### Selecting from crystals of space group C2/m by band gap

We now ask which of 13 crystals of space group C2/m has a band gap of 0.764 eV, within 0.040 eV, calculating the band gap for one candidate at a time with PW91 in FLEUR. The geometries entering these calculations come from a prior relaxation with PBEsol. We already know the mean atomic mass of all the candidates, and it is given in the following table.

| candidate | mean atomic mass (u) |
|---|---|
| ScGaN2 | 35.7 |
| Sc2InN3 | 41.1 |
| ZrHfCu | 111.1 |
| Nb4C3N2 | 48.4 |
| ScInN2 | 46.9 |
| Ge5Sn2Te7 | 106.7 |
| Hg3Sn | 180.1 |
| YSc4InN6 | 39.0 |
| Ta3W4 | 182.6 |
| Na2In3AgS6 | 57.6 |
| CrWB8 | 32.2 |
| Ba4Mg2P3Cl3 | 66.4 |
| NaIn3Ag2S6 | 64.6 |

Since earlier results for crystals of space group C2/m mostly pair a higher mean atomic mass with a smaller band gap, we can use the mean atomic mass to steer the search among these candidates. The first candidate is Ge5Sn2Te7, and the calculation gives a band gap of 0.000 eV. As the last result is too low, we pick ScGaN2, whose mean atomic mass of 35.7 u is lower, and find 1.121 eV. A straight line through the last two results puts the target at a mean atomic mass of about 58.3 u. Of the crystals left, Na2In3AgS6 comes nearest, with 57.6 u, and it gives 0.871 eV. A linear estimate from the last two results places the target near a mean atomic mass of 67.0 u. Among those left, Ba4Mg2P3Cl3 comes closest with 66.4 u, and the calculation gives 0.178 eV. To raise the result, a candidate with a lower mean atomic mass is selected: NaIn3Ag2S6 (64.6 u), giving 0.365 eV. At this point the search can go no further. The rule we have followed, together with what the calculations have shown, puts the mean atomic mass of the wanted crystal somewhere between 57.6 u and 64.6 u, yet none of the remaining candidates lies there. Of everything computed in the five runs, the value for Na2In3AgS6 came closest, at 0.871 eV.